**Finding the biaxial strain in the (001) plane that gives Si (I4_1/amd) a chosen minimum optical phonon frequency**

We seek the biaxial strain in the (001) plane at which Si (I4_1/amd) has a minimum optical phonon frequency of 116.8 cm⁻¹, to within 1.0 cm⁻¹, and we use PBEsol in GPAW to find it. The calculations cover only the settings -1, 0, +1 and +2 %.

A first calculation at -1 % returns 133.3 cm⁻¹.

With the first run at the outermost setting and its value too high, all remaining settings lie on a single side. The calculation therefore continues with 0 %, which yields 127.3 cm⁻¹.

A linear estimate from the last two runs places the target near +1.7 %. We run at +2 %, the closest available setting, and obtain 113.7 cm⁻¹.

With the target enclosed by the runs at 0 % and +2 %, we choose +1 % in between. It yields 119.5 cm⁻¹.

The search ends without a setting inside the tolerance. The results for +1 % and +2 %, which are adjacent, bracket the target 116.8 cm⁻¹. Of these, +1 % comes closest and gives 119.5 cm⁻¹. Interpolating linearly between them yields about +1.5 % for the target.